At which pressure does the minimum direct gap of In2B3N5 (Fmm2) reach 2.402 eV, within 0.008 eV? This question is answered by calculations with rev-vdW-DF2 in Quantum ESPRESSO 7.5. Each run must use one of the following settings: 0, 0.5, 1 and 1.5 GPa.

At 0 GPa, the calculation yields 2.508 eV.

An initial value above the target, obtained at the limit of the range, left settings on only one side to try. Next was 1 GPa: 2.422 eV.

The last step went in the right direction but not far enough, so the next run is made further on, at 1.5 GPa. It gives 2.384 eV.

Although the target of 2.402 eV lies between the results for 1 GPa and 1.5 GPa, which are adjacent among the available settings, neither is close enough. Setting 1.5 GPa comes closest, with 2.384 eV. Interpolating linearly, the target would be reached at about 1.26 GPa.